The task is to find which of 15 crystals that contain molybdenum has a density of states near the Fermi level of 0.745 states/eV per atom, within 0.020 states/eV per atom. The density of states near the Fermi level is calculated for one candidate at a time, with SCAN in GPAW.

The mean nearest-neighbour distance of every candidate is known from earlier calculations. It is listed below.

```
candidate   structure  mean nearest-neighbour distance (Å)
MoGe3           Pm-3n                               2.5750
NbMo             Cmmm                               2.7544
PdMo3      Cu3Au type                               2.7791
CoMo2        fluorite                               2.4621
FeMoP2          P-3m1                               2.2998
PtMo3      Cu3Au type                               2.7752
NiMo3      Cu3Au type                               2.7170
MoSi2          I4/mmm                               2.5844
HfMoN2          P-6m2                               2.1946
WMo         CsCl type                               2.7241
HfMoP2          P-3m1                               2.5091
MoC           WC type                               2.1883
ScGa2Mo          Pmm2                               2.7571
TiMoN2          P-6m2                               2.1446
AlMoGe         P3_212                               2.6131
```

Earlier results cover crystals that contain molybdenum. In them, a higher density of states near the Fermi level usually accompanies a larger mean nearest-neighbour distance. That trend guides which candidate comes next.

The opening candidate is HfMoN2, with a result of 0.227 states/eV per atom.

The result is too low. Next comes AlMoGe, with a larger mean nearest-neighbour distance of 2.6131 Å. Its value is 0.552 states/eV per atom.

That is too low. The next candidate has a larger mean nearest-neighbour distance. It is PtMo3, with a mean nearest-neighbour distance of 2.7752 Å. It gives 0.705 states/eV per atom.

The value falls short. A larger mean nearest-neighbour distance should help. PdMo3 has 2.7791 Å and gives 0.754 states/eV per atom.

This is the crystal sought. The search is complete.